Searching among crystals that contain tungsten for a target formation energy

We search 13 crystals that contain tungsten for one whose formation energy equals -0.37 eV/atom within 0.03 eV/atom. Each candidate requires a calculation with PET-OMAD-S, carried out in UPET. The following table gives the mean nearest-neighbour distance of the candidates, as obtained in earlier calculations.

| candidate | structure | mean nearest-neighbour distance (Å) |
|---|---|---|
| AgW6 | Fmmm | 2.713 |
| AlW2Si3 | P4mm | 2.592 |
| WC | rock salt | 2.174 |
| TaW14Mo | I-42m | 2.584 |
| TaWC | P3m1 | 2.138 |
| WSn2 | P6_222 | 2.885 |
| Ti2TaW3 | P3m1 | 2.710 |
| TiTaW2N4 | P3m1 | 1.948 |
| TaPt2W5 | P-4m2 | 2.574 |
| TaW3Si8 | C2/m | 2.617 |
| W4Mo3 | Fmm2 | 2.718 |
| RuW3 | P2/m | 2.684 |
| Ta2NbW2C5 | C2/m | 2.168 |

Among crystals that contain tungsten, a larger mean nearest-neighbour distance has mostly been found together with a higher formation energy in earlier results. The search makes use of this. We begin with Ta2NbW2C5, which gives -0.33 eV/atom. The value is above the target, which points to a smaller mean nearest-neighbour distance. Accordingly, TaWC (mean nearest-neighbour distance 2.138 Å) is calculated and gives -0.37 eV/atom. Since this is within the tolerance, this crystal is the one that was looked for.